Which of 13 crystals of space group Amm2 has a maximum zone-centre phonon frequency without LO shift of 714.9 cm⁻¹, within 20.0 cm⁻¹? The maximum zone-centre phonon frequency without LO shift is calculated for one candidate at a time with PET-OMAD-S in UPET 0.3.1. For each candidate, the mean nearest-neighbour distance is already known from previous calculations:

```json
[
  {"candidate": "WMoSi3Ge", "mean nearest-neighbour distance (Å)": 2.604},
  {"candidate": "Ca2GaGe", "mean nearest-neighbour distance (Å)": 2.840},
  {"candidate": "BaTiO3", "mean nearest-neighbour distance (Å)": 2.060},
  {"candidate": "Ga4Sb3As", "mean nearest-neighbour distance (Å)": 2.556},
  {"candidate": "TiNbAl4", "mean nearest-neighbour distance (Å)": 2.718},
  {"candidate": "Al3B3SbN5", "mean nearest-neighbour distance (Å)": 1.656},
  {"candidate": "Ca2GaSb", "mean nearest-neighbour distance (Å)": 2.959},
  {"candidate": "Ca2AgGe", "mean nearest-neighbour distance (Å)": 2.905},
  {"candidate": "Al4Sb3As", "mean nearest-neighbour distance (Å)": 2.571},
  {"candidate": "Si3Ge2SnC2", "mean nearest-neighbour distance (Å)": 2.080},
  {"candidate": "RbNbS3", "mean nearest-neighbour distance (Å)": 2.502},
  {"candidate": "Sr2Mg5Pt5", "mean nearest-neighbour distance (Å)": 2.720},
  {"candidate": "In4Sb3As", "mean nearest-neighbour distance (Å)": 2.734}
]
```

For crystals of space group Amm2, previous calculations show a trend: as the mean nearest-neighbour distance rises, the maximum zone-centre phonon frequency without LO shift mostly falls. A larger mean nearest-neighbour distance therefore suggests a lower maximum zone-centre phonon frequency without LO shift. The first candidate is Ca2GaGe, with a maximum zone-centre phonon frequency without LO shift of 214.0 cm⁻¹. This is too low, so a crystal with a smaller mean nearest-neighbour distance is next: Si3Ge2SnC2, with 2.080 Å. It gives 721.2 cm⁻¹. That settles the search: this crystal is the one wanted.